Setting the lattice parameter a of Sr3Zr2Nb2O12 (R-3m) through the share of Sr replaced by Ba

This workflow searches for the share of Sr replaced by Ba that brings the lattice parameter a of Sr3Zr2Nb2O12 (R-3m) to 5.8013 Å (tolerance 0.0030 Å). Each run is a PBEsol calculation in Quantum ESPRESSO 7.5. The workflow supports runs at the following settings only: 0, 33.3, 66.7 and 100 %.

We start at 33.3 %, which gives 5.7692 Å. Too low. A single run cannot indicate the direction of change, so we try 100 % next, which gives 5.8005 Å. The run at 100 % gives 5.8005 Å, which is close enough to 5.8013 Å. In total, two runs were needed.